### Setting the mean nearest-neighbour distance of GaN (wurtzite) by adjusting the share of N replaced by As

For GaN (wurtzite), I determine with PBEsol calculations in the unnamed code the share of N replaced by As at which the mean nearest-neighbour distance comes to 2.042 Å within 0.010 Å. For this question I was limited to 0, 33.3, 50, 83.3 and 100 %.

I start at 100 % and obtain 2.447 Å.

I began at an extreme of the setting range and obtained a value above the target. That left settings on one side only, and I continued with 50 %, which yielded 2.084 Å.

The change was in the right direction yet too small. I move further, to 33.3 %, and obtain 2.048 Å.

The result agrees with 2.042 Å within the tolerance, which concluded the search. In total I made three runs.